## Determination of the share of Si replaced by Ge at which SiO2 (P6_3/mmc) attains a given mean nearest-neighbour distance

Calculations with SevenNet-l3i5 in SevenNet 0.13.0 are used to determine the share of Si replaced by Ge at which the mean nearest-neighbour distance of SiO2 (P6_3/mmc) equals 1.6234 Å, within 0.0030 Å. Calculations can be carried out at the following settings only: 0, 25, 50, 75 and 100 %.

The search is begun at 50 %, where 1.6340 Å is found. A value above the target is obtained, and a second point is needed to see the trend. At 25 %, the result is 1.6226 Å.

The required value, 1.6234 Å, is reproduced within the tolerance, and the search is concluded. By interpolation between the runs, a value of exactly 1.6234 Å is estimated at approximately 26.8 %.